## The biaxial strain in the (0001) plane at which Na2TaNbO6 (R3) reaches a target volume per atom

The aim is to find the biaxial strain in the (0001) plane that gives Na2TaNbO6 (R3) a volume per atom of 12.761 Å³, to within 0.030 Å³. We run calculations with MACE-MPA-0 in MACE to find it. Only the following settings are possible for the runs: -1, 0, +1 and +2 %.

At -1 %, the first run gives 12.248 Å³. It is known that stretching a crystal usually gives it more volume. The current value is too low, so the next setting was 0 %. This run gave 12.407 Å³. Fitting a straight line to the last two runs, we expect the target at about +2.2 %. We run at +2 %, as close as we can get. The result is 12.754 Å³. This is within the tolerance, and the search is finished.

Table of all runs, in the order they were carried out:

| strain (%) | volume per atom (Å³) |
|---|---|
| -1 | 12.248 |
| 0 | 12.407 |
| 2 | 12.754 |